At what biaxial strain in the (0001) plane does the minimum direct gap of MgCdSn2O6 (R3) reach 1.37 eV, within 0.02 eV? Calculations with PBE in VASP answer this. Only 0, +1, +2 and +3 % are open to calculation.

The first setting tried is 0 %. It yields 1.70 eV. The result is too high, and the first run sat at the edge of the range. So only one direction is left. Running +1 % gives 1.60 eV. Assuming a straight line through the last two runs, the target falls at about +3.3 %. The nearest setting, +3 %, gives 1.37 eV. This meets the target, 1.37 eV, within the tolerance. The search took three runs.

The following table gathers the runs above in the order made.

```
strain (%)  minimum direct gap (eV)
0                              1.70
1                              1.60
3                              1.37
```